In this protocol the shear strain between [11-20] and [1-100] is varied until the band gap of KNbO3 (R3m), calculated with PBEsol in VASP, matches 1.970 eV within 0.010 eV. Only the settings 0, +1.5, +3 and +4.5 % are admissible in the runs, which means that the search proceeds over these values alone.

The first run, at 0 %, gives 2.126 eV.

The extreme setting used in the first run produced a value that was too high, which leaves only one side of the range open. The run with +3 % follows and gives 1.970 eV. At +3 % the result of 1.970 eV satisfies the target of 1.970 eV, and no further runs are needed. In total, two runs were made.